The question addressed here is what strain along [001] under uniaxial stress gives AlAsO4 (I-4) a birefringence of 0.0062, within 0.0006. It is answered by a sequence of PBEsol calculations in VASP. Calculations are available only at the following settings: -3, -2, -1 and 0 %.

At 0 %, the initial calculation yields 0.0096. At the extreme setting used first, the value was too high. This leaves only the settings on one side to be tried. The run at -2 % gives 0.0032.

Linear estimation from the two latest results suggests a setting of about -1.1 %. The nearest one available, -1 %, returns 0.0064. This value meets the target of 0.0062 within the tolerance, which concludes the search.